Finding a crystal with a chosen density among crystals that contain tungsten

Which of these 13 crystals that contain tungsten has a density of 7.154 g/cm³, within 0.300 g/cm³? The density is calculated for one candidate at a time with PBE in the unnamed code.

Already known for all candidates is the mean atomic mass, listed below.

| candidate | structure | mean atomic mass (u) |
|---|---|---|
| W2B5 | R-3m | 60.2 |
| NiPdIrWMo | P-3m1 | 127.4 |
| CsW3 | Im-3m | 171.1 |
| WSbSe3 | cubic perovskite | 108.5 |
| WSi4B | P4/mmm | 51.2 |
| WSi2B2 | P4mm | 52.3 |
| Ti2W3 | P6_3/mmc | 129.5 |
| Hf2WS2 | P4/mmm | 121.0 |
| NaW | P6/mmm | 103.4 |
| ZnW | Cmcm | 124.6 |
| WSe4 | Pm-3m | 99.9 |
| AuW2N3 | Amm2 | 101.1 |
| K3W2 | P-3m1 | 97.0 |

In earlier results for crystals that contain tungsten, the density was mostly higher where the mean atomic mass was higher. This helps decide which candidate to try.

For Hf2WS2, the first candidate, the calculation gives 8.527 g/cm³. That is too high, so next is a crystal with a lower mean atomic mass. This is NaW, at 103.4 u, and it gives 8.803 g/cm³. The result for NaW moved away from the target, against the rule of thumb. So the mean atomic mass is not all that counts. Since the result is too high, we turn to WSe4, which has a lower mean atomic mass (99.9 u). It gives 7.035 g/cm³. At 7.035 g/cm³, WSe4 meets the target.